The task was to find the biaxial strain in the (001) plane that brought the mean nearest-neighbour distance of MgGeN2 (Pna2_1) to 1.938 Å, within 0.001 Å. Each run was a PBEsol calculation done in VASP. We could only run calculations at 0, +1, +2 and +3 %, so we limited the search to these settings.

We began with a run at 0 %, which gave 1.913 Å.

At this point the value was too low. We knew that stretching a crystal usually moves its atoms apart, so we chose +2 % as the next setting, on the side that this pointed to. It gave 1.930 Å.

A linear estimate from the last two runs put the target near +2.9 %. We used +3 %, the closest setting we could take, and obtained 1.938 Å.

This met the target of 1.938 Å within the tolerance, so we stopped.

To review the procedure, the table below shows every run in the order in which it was performed.

```
strain (%)  mean nearest-neighbour distance (Å)
0                                         1.913
2                                         1.930
3                                         1.938
```